### Matching a target band gap within crystals that contain indium

Find one of 11 crystals that contain indium whose band gap is 0.6 eV, within 0.1 eV. You compute the candidates one after another using HSE03 in VASP. The crystal structures were relaxed with PBEsol before these calculations. The table below lists the mean atomic mass of every candidate, which is already known.

```
candidate   structure  mean atomic mass (u)
AlGaIn2Sb4         Cm                101.67
GaIn4As4P       I-4m2                 85.97
InSb         wurtzite                118.29
AlIn3P4         P-4m2                 61.92
AlIn3As3P        P3m1                 78.40
AlIn2Sb3         P3m1                103.65
GaIn2As3        I-4m2                 87.35
NbInS2          P-6m2                 67.96
ScAl2InN4        P3m1                 33.72
Ga2InN3        P6_3mc                 49.38
Y2Sc2InN5        C2/m                 45.26
```

Among crystals that contain indium, those with a higher mean atomic mass mostly have a smaller band gap in earlier results, and this guides our choice.

For ScAl2InN4, the first candidate, you obtain 2.5 eV. Since the value exceeds the target, AlGaIn2Sb4 comes next, with a higher mean atomic mass of 101.67 u. It gives 0.5 eV. That matches the target of 0.6 eV, and the search ends after two runs.